**Matching a desired formation energy within crystals that contain aluminium**

The question is which of 9 crystals that contain aluminium has a formation energy of −0.71 eV/atom, within 0.02 eV/atom. Candidates were calculated one after another with PBE using VASP 6.6.1. The candidates are listed below together with their volume per atom, as determined in earlier calculations.

| candidate | volume per atom (Å³) |
|---|---|
| AlCu2Ag (F-43m) | 14.1 |
| Al2GaInN4 (R3m) | 12.2 |
| AlAg (P3m1) | 17.1 |
| Ta4AlGeC2 (P-6m2) | 14.4 |
| AlGa5SbAs5 (P2) | 24.7 |
| Al6GaSb7 (R3m) | 30.2 |
| Al7Co4Rh (Pmmm) | 14.9 |
| Ti2AlGa (Cmmm) | 16.0 |
| TaNbAl2 (I4/mmm) | 16.8 |

Earlier results for crystals that contain aluminium show that those with a larger volume per atom mostly have a higher formation energy. This relation was used to guide the choice of candidates.

The search was begun with AlAg, for which −0.04 eV/atom was obtained. A crystal with a smaller volume per atom was needed after this high value, and Al2GaInN4, at 12.2 Å³, was calculated, giving −0.70 eV/atom. This crystal is thus the one that was looked for, and no further candidates were calculated.